The question was at which isotropic strain the pressure of CdTe (zinc blende) reaches -1.6 GPa, within 0.1 GPa. We answered it with r2SCAN calculations in the unnamed code. The possible settings were +0.5, +1, +1.5, +2 and +2.5 %, and runs were restricted to these.

At +0.5 %, the first calculation gave -0.6 GPa.

Because compressing the lattice raises the pressure and the last result was too high, the next setting followed directly: +1.5 %. Its run gave -1.6 GPa. With that, the target was met and the search was closed.